Which of these 11 crystals that contain rhodium has a density of 10.4 g/cm³, to within 0.2 g/cm³? To find out, we calculate the density for one candidate at a time, using PET-MAD-S 1.6 in UPET.

For each candidate, the mean atomic mass is already available. The table below lists it.

```
candidate   structure  mean atomic mass (u)
TiAl2Rh          P3m1                 51.19
Hf2Rh          I4/mcm                153.30
RhO2           rutile                 44.97
TaRhO4         I4_1md                 57.98
RhSn        NiAs type                110.81
BaAgRhAs2       I-4m2                 99.59
RhGe             Pnma                 87.77
NbRh3      Cu3Au type                100.41
Al4Rh3Ru        Im-3m                 64.72
Al2RhIr        P4/mmm                 87.27
Cu3Rh      Cu3Au type                 73.39
```

Earlier calculations on crystals that contain rhodium show a trend that guides our choice: crystals of this kind with a higher mean atomic mass mostly have a higher density.

Our first choice is TiAl2Rh, and the calculation gives 5.5 g/cm³.

Since the value is too low, a crystal with a higher mean atomic mass is chosen next. This is RhSn, with 110.81 u, and it gives 9.7 g/cm³.

Too low, so next comes Hf2Rh with a higher mean atomic mass of 153.30 u, giving 13.2 g/cm³.

The search has now run its course without finding the crystal it was looking for. Based on the results and the rule we followed, the mean atomic mass of that crystal should lie between 110.81 u and 153.30 u. The remaining candidates all lie outside this range. For reference, the closest result was that of RhSn, at 9.7 g/cm³.